At which thickness of a film with (100) faces does the electron affinity of MgZn4S5 (I-4) reach 4.103 eV, within 0.010 eV? Calculations with PBE in VASP 6.6.1 are used to find out. The structures used here had been relaxed beforehand with a different method, PBEsol. Runs can be done only at 4.3, 8.6, 12.8 and 17.1 Å, and at no other settings.

The first run, at 17.1 Å, gives 4.335 eV. Run one used an extreme setting, and its value was too high. That leaves settings on one side only, and 12.8 Å comes next, giving 4.307 eV. That moved in the right direction, though not far enough. Going on to 8.6 Å gives 4.215 eV. Right direction, but still short of the target. The next run is further along, at 4.3 Å, and gives 4.107 eV. This result is within tolerance, and the search is done.